The question was at which share of N replaced by O the maximum gap near the Fermi level of Si3N4 (I-43d) would be 3.805 eV, with a tolerance of 0.040 eV. It was answered by runs with PBEsol in VASP 6.6.1. Calculations could be carried out only at 0, 3.12, 6.25 and 12.5 %.

The first run, at 12.5 %, gave 3.091 eV. The value from the first run was too low, and that run had already used a setting at the limit of the range. This left settings on one side only. The run with 6.25 % gave 3.658 eV. The change was in the right direction but too small. A run further along, at 3.12 %, gave 3.811 eV. The target of 3.805 eV was thereby met within the tolerance, and the search ended after three runs.